Which of 13 crystals of space group P-6m2 has a volume per atom of 33.9 Å³, within a tolerance of 0.5 Å³? To answer this, the volume per atom is computed for each candidate in turn with LDA in SIESTA. For all candidates, the mean atomic mass is available beforehand and appears in the table that follows.

```
candidate	mean atomic mass (u)
Pb4Se3S	137.2
Mg2TeSe	63.8
Mo2Te2SeS	93.0
NbReMo2S8	60.6
ReMoS4	68.4
WMoSe2S2	83.6
Ag3Sn	110.6
WMo3N4	66.0
TaNb2N3	68.1
Ti2NbMoS8	45.1
TaAsCl	97.1
Al2CuAg	56.3
Nb2VN3	46.5
```

The choice of candidates rests on earlier findings for crystals of space group P-6m2, according to which their mean atomic masses and volumes per atom mostly increase together. For Nb2VN3, the first candidate, the volume per atom is found to be 9.8 Å³. Since the value falls short of the target, the search turns to a crystal with a higher mean atomic mass, namely Pb4Se3S (137.2 u). The result is 33.9 Å³. This crystal is therefore the one sought, and the search concludes.